**Matching a wanted shear modulus among crystals of space group P2/m that contain palladium**

The search covers 11 crystals of space group P2/m that contain palladium. The goal is a shear modulus of 77 GPa, within 3 GPa. One by one, candidates get a MACE-MPA-0 calculation in MACE 0.3.16. Past calculations have worked out the formation energy for each of these crystals. The table below collects them.

\begin{tabular}{lr}
\hline
candidate & formation energy (eV/atom) \\
\hline
Ni7Pd & 0.035 \\
Pd5PtSn8 & -0.449 \\
MnFeCo3Pd3 & -0.004 \\
Co2PdIrSi8 & -0.411 \\
Cu2PdPtO4 & -0.501 \\
PdPt5Sn8 & -0.513 \\
CrNiPdPt & 0.019 \\
MnFeNi3Pd3 & -0.101 \\
Co8PdRu & 0.097 \\
Co4PdPt2Rh & 0.017 \\
Co2PdRuSi8 & -0.368 \\
\hline
\end{tabular}

The choice follows a trend seen in earlier results for crystals of space group P2/m that contain palladium. In these crystals, the shear modulus mostly rises with the formation energy. A higher formation energy usually means a higher shear modulus. Co8PdRu comes first. It gives 102 GPa. The result is above the target. We turn to a crystal with a lower formation energy: MnFeNi3Pd3, at -0.101 eV/atom. Its result is 75 GPa. With 75 GPa, MnFeNi3Pd3 is close enough. The search ends here.